# A search over pressure for a chosen lattice parameter c of Sr2TiIrS6 (I4/m)

Calculations with PET-OMat-S in UPET 0.3.1 were used to determine at which pressure the lattice parameter c of Sr2TiIrS6 (I4/m) came to 10.3448 Å, within 0.0100 Å. The calculations were restricted to the settings 0, 1.5, 3 and 6 GPa, and no other values were accessible.

A first run was made at 0 GPa and gave 10.4313 Å. The result up to this point had been too high. As pressure usually shortens the lattice parameters, 3 GPa lay on the side that should correct this, and it gave 10.2756 Å. A straight line through the last two runs reached the target at about 1.7 GPa. The nearest available setting was 1.5 GPa, which gave 10.3455 Å. Since this fell within the tolerance, the search stopped after three runs.

The runs were recorded as follows, listed in the order of execution.

\begin{tabular}{lr}
\hline
pressure (GPa) & c (Å) \\
\hline
0 & 10.4313 \\
3 & 10.2756 \\
1.5 & 10.3455 \\
\hline
\end{tabular}